# Biaxial strain in the (001) plane as a control on the band gap of K2TiHgTe4 (I-42m)

Using PBE in GPAW, we searched for the biaxial strain in the (001) plane giving a band gap of 0.906 eV for K2TiHgTe4 (I-42m), to within 0.010 eV. The available runs covered -4.5, -3, -1.5 and 0 % and no other settings.

Starting at 0 %, we obtained 1.133 eV. With the first run at one end of the range and its value too high, the remaining settings all lay on one side. We ran -1.5 % next and obtained 1.067 eV. A straight line through the last two runs reached the target at about -5.2 %. The nearest available setting was -4.5 %, which gave 0.905 eV. It was within the tolerance, so the search stopped there.